Using SevenNet 0.13.0 with SevenNet-l3i5, I looked for the biaxial strain in the (10-10) plane at which the mean nearest-neighbour distance of SiGe13 (R3m) came to 2.471 Å, allowing a deviation of 0.001 Å. The set of settings open to calculation was -3, -1.5, 0, +1.5 and +3 %, and nothing else.

Starting at −3 %, I got 2.436 Å. The result so far was too low, and stretching a crystal usually moves its atoms apart. That pointed to −1.5 % as the next setting, which gave 2.455 Å. The last two runs, joined by a straight line, pointed to about −0.2 %. The closest setting I could use was 0 %, and it gave 2.471 Å. Since that was close enough to 2.471 Å, no further runs were needed.